Among 8 crystals that contain zinc, I looked for one with a maximum atomic spin moment of 2.0 μB, give or take 0.1 μB. Each candidate was calculated separately with rev-vdW-DF2 in VASP 6.6.1.

For each candidate, the density of states near the Fermi level is already available from earlier calculations:

| candidate | DOS within 0.2 eV of the Fermi level (states/eV per atom) |
|---|---|
| MnZnO2 (P4mm) | 0.25 |
| ZnCu2SnO5 (P3m1) | 0.55 |
| Ba2ZnOsO6 (Fm-3m) | 0.49 |
| ZnFeO2 (P4/mmm) | 0.52 |
| Zn3CrTl2Se4 (P-4m2) | 0.43 |
| TiZn2 (cubic Laves) | 0.77 |
| ZnFePBr (R3m) | 0.94 |
| Zn2CrSe4 (P-42m) | 0.34 |

For crystals that contain zinc, earlier results suggest that those with a higher density of states near the Fermi level mostly have a smaller maximum atomic spin moment. That helps narrow down which candidate to try.

1. I started with ZnCu2SnO5, which gives 0.2 μB.
2. That's too low, so next is a crystal with a lower density of states near the Fermi level: Zn2CrSe4, at 0.34 states/eV per atom. It gives 2.0 μB.

Zn2CrSe4 meets the target with 2.0 μB, against 2.0 μB, after two runs.